### Screening of point defects in crystals that contain lead for a chosen defect formation energy

I wanted to find which of 8 point defects in crystals that contain lead has a defect formation energy of 2.09 eV, within 0.10 eV, calculating the defect formation energy for one candidate at a time with SevenNet-l3i5+D3(BJ) in SevenNet.

I start from the outward shift of the neighbours of the candidates, which earlier calculations have already determined. The values are listed below.

```
candidate,crystal structure,defect,mean outward shift of neighbours (Å)
ZrHfPb2O6,R3m,"Pb vacancy (site 1 of 2), cell of 29 atoms",0.2
BaPbF6,R-3m,"F vacancy, +1.6% biaxial strain in the (0001) plane, cell of 23 atoms",0.0
ZrTiPb2O6,Cm,"Pb vacancy (site 1 of 2), cell of 29 atoms",0.3
HfTiPb2O6,Amm2,"Hf-on-Pb antisite, cell of 30 atoms",-0.3
ScNbPb2O6,Amm2,"Pb vacancy, cell of 29 atoms",0.3
Cd2PbTe2Se,Cm,"Cd vacancy (site 4 of 4), cell of 35 atoms",-0.2
NbAlPb2O6,P4/mmm,"O vacancy (next to 1 Al and 1 Nb), cell of 29 atoms",0.1
GePbO4,Cmmm,"O vacancy (3-fold site), cell of 23 atoms",0.2
```

Among point defects in crystals that contain lead, earlier results indicate that a larger outward shift of the neighbours usually comes with a higher defect formation energy. This tells me which candidate to try.

I started with the Pb vacancy in ZrHfPb2O6 and obtained 4.47 eV.

Since the value exceeds the target, I took the F vacancy in BaPbF6, whose outward shift of the neighbours is smaller at 0.0 Å. The result was 2.51 eV.

To bring the value down, I picked the Cd vacancy in Cd2PbTe2Se, with a smaller outward shift of the neighbours (-0.2 Å), and got 1.06 eV.

After three runs, I am ending the search without a match. Based on the results so far and the rule guiding the search, the crystal I am looking for should have an outward shift of the neighbours between -0.2 Å and 0.0 Å, but none of the untried candidates falls in that range. The closest result was that of the F vacancy in BaPbF6, with 2.51 eV.